At what biaxial strain in the (001) plane does the in-plane stress of WMoO6 (Amm2) reach -4.904 GPa, within 0.500 GPa? Calculations with PBEsol in VASP 6.6.1 are used to answer this. Runs can be performed only at -1.6, -0.8, +0.8 and +1.6 %.

A first run at -0.8 % gives -2.337 GPa. The search has so far produced a value that is too high. Because more stretching needs more tensile stress, it proceeds to -1.6 %, where the result is -4.663 GPa. The result meets the target within the tolerance, and the search stops here, after two runs.